Which of 14 crystals that contain bismuth has an elastic constant C12 of 103 GPa, to within 4 GPa? The elastic constant C12 is calculated with PET-OMat-S in UPET, one candidate at a time. Earlier calculations give the mean nearest-neighbour distance of each candidate, as listed below.

```
candidate       structure  mean nearest-neighbour distance (Å)
Bi2TeO2            I4/mmm                               2.5828
ScAlBi2               R3m                               2.8208
Al3Ga3BiAs5          P3m1                               2.5055
Sn6BiAs3             R-3m                               2.9621
Mg4PbBi2P2         P4/mmm                               2.7365
Zn6GaBi              R-3m                               2.7081
K2Mg2BiSb            P4mm                               3.2100
LiBiTe2          I4_1/amd                               3.1061
LuPtBi       half-Heusler                               2.8857
Cu2SnBi             P-6m2                               2.6430
RbBiSe2              R-3m                               3.1166
Co2BiP              P-6m2                               2.3997
LaFe2BiO6             R-3                               2.0666
NiPdBiSb             P3m1                               2.6720
```

Earlier results suggest a rule for crystals that contain bismuth. Those with a larger mean nearest-neighbour distance mostly show a lower elastic constant C12, and the next candidate is picked accordingly. LiBiTe2 is calculated first and gives 12 GPa. The result falls short. Choosing a smaller mean nearest-neighbour distance leads to LaFe2BiO6 (2.0666 Å), which gives 101 GPa. The crystal matches the target of 103 GPa, so no further crystals need checking.